The aim is to find the biaxial strain in the (001) plane that gives BaSrTi2O6 (P4/mmm) a volume per atom of 12.55 Å³, within 0.01 Å³. This is worked out with a series of calculations using rigid-ion Morse in LAMMPS 22 Jul 2025. The possible settings are -0.8, 0, +0.8 and +1.6 %. Runs at other values are not an option.

At 0 %, the first calculation comes out at 12.45 Å³.
The value so far is too low. Since stretching a crystal usually gives it more volume, the next setting to try is +1.6 %, which gives 12.64 Å³.
Drawing a straight line through the last two results puts the target near +0.84 %. We take +0.8 %, the closest setting on offer, and get 12.55 Å³.
That is within the tolerance, so the search ends here after three runs.